**Searching crystals that contain nitrogen for a wanted elastic constant C11**

Here we search among 12 crystals that contain nitrogen for one with an elastic constant C11 of 272.56 GPa, within 10.00 GPa. Each candidate is calculated in turn with r2SCAN in VASP.

For each candidate, the formation energy is available from previous calculations and is listed below.

\begin{tabular}{lrr}
\hline
candidate & structure & formation energy (eV/atom) \\
\hline
ZrN & rock salt & -1.99 \\
ScAlGaN3 & P3m1 & -1.24 \\
BaTaNO2 & P4/mmm & -2.62 \\
NbN & I4\_1md & -1.35 \\
CuPN2 & I-42d & -0.33 \\
ScIn5N6 & P31m & -0.42 \\
AlGaInN3 & P6\_3mc & -0.73 \\
Al2PN & R3m & -0.83 \\
Ga3P2N & P3m1 & -0.33 \\
Zr3TiN4 & Pm-3m & -1.93 \\
Al4PN3 & P-43m & -1.14 \\
Al4CSN2 & I-42m & -1.08 \\
\hline
\end{tabular}

Within crystals that contain nitrogen, earlier results show the formation energies and elastic constants C11 mostly moving in opposite directions, with a higher formation energy usually meaning a lower elastic constant C11. This is what guides our choice.

Starting with Zr3TiN4, we get 556.57 GPa.

That is too high, so next comes a crystal with a higher formation energy: AlGaInN3, whose formation energy is -0.73 eV/atom. It gives 299.87 GPa.

Going by a linear estimate through the last two results, the target lies at a formation energy near -0.60 eV/atom. Among the remaining crystals, ScIn5N6 is closest with -0.42 eV/atom, and it gives 220.41 GPa.

The results so far and the rule that guided the search indicate that the crystal we are after should have a formation energy between -0.73 eV/atom and -0.42 eV/atom. None of the untried candidates falls in that range, so the search ends here without a match. The closest result was that of AlGaInN3, at 299.87 GPa.